Selecting the share of Co replaced by Ir for a given lattice parameter c in Co3PdSi8 (Cmmm)

For Co3PdSi8 (Cmmm), the share of Co replaced by Ir is to be found at which the lattice parameter c equals 3.8187 Å within 0.0100 Å. To this end, a series of calculations is performed in MACE with MACE-MPA-0. Runs were possible at 0, 33.3, 66.7 and 100 % only, and the discussion below is confined to these settings.

Beginning at 100 %, the first run returns 4.0572 Å. An extreme setting was chosen for the first run, and the result exceeds the target. Consequently the search is confined to one side of the range. The next run, at 33.3 %, returns 3.8634 Å. The value moved towards the target but did not reach it. A calculation further along, at 0 %, gives 3.8251 Å. The result agrees with the target of 3.8187 Å to within the tolerance, so no further runs are required.